We want to find the strain along [001] under uniaxial stress at which YSc4GaN6 (P4mm) attains a transverse strain of -0.558 %, to within 0.060 %. This is done with a series of calculations using SevenNet-l3i5+D3(BJ) in SevenNet. For this question we are restricted to runs at -2, -1, +1 and +2 %.

At +1 %, the initial run gives a value of -0.278 %.

The result up to this point is too high. It is known that a crystal that is stretched in one direction usually shrinks across it, so the setting has to be shifted accordingly, and with +2 % the calculation gives -0.540 %.

This meets the target of -0.558 % within the tolerance, and so the search is finished.